**Searching crystals of four elements for a target effective hole mass**

The search is for a crystal among 14 crystals of four elements whose effective hole mass is 3.3 mₑ, within 0.1 mₑ. Candidates are calculated one at a time with PBEsol in Quantum ESPRESSO 7.5.

The band gap of every candidate is known from previous calculations and is collected in the following table.

| candidate | band gap (eV) |
|---|---|
| SrMg2AsP (P3m1) | 1.27 |
| AlAgAs2P2 (C2) | 0.89 |
| LaAlInN3 (P3m1) | 0.50 |
| Ca2TiPbO6 (Fm-3m) | 2.25 |
| YAlAsN (P3m1) | 1.61 |
| YSc2InN4 (Pmm2) | 0.68 |
| Mg3SiGe2N6 (P31c) | 0.57 |
| Sc4ZnAs4S (R3m) | 1.11 |
| VTl3SeS3 (R3m) | 1.50 |
| SrLi2SiO4 (P3_121) | 4.71 |
| AlGaIn3P5 (R3m) | 0.77 |
| Ti2Pt2SiGe (P-4m2) | 0.87 |
| Li2AlGaO4 (P-3m1) | 3.16 |
| Zr2HfSnO8 (P-1) | 2.62 |

For crystals of four elements, previous results indicate that the effective hole mass is mostly larger where the band gap is larger. The search uses this to select candidates. First, LaAlInN3 is calculated. Its effective hole mass comes out as 0.7 mₑ. The result is too low. The next candidate therefore has a larger band gap: SrLi2SiO4, at 4.71 eV, which gives 3.3 mₑ. The value matches 3.3 mₑ within the tolerance, so this is the crystal sought.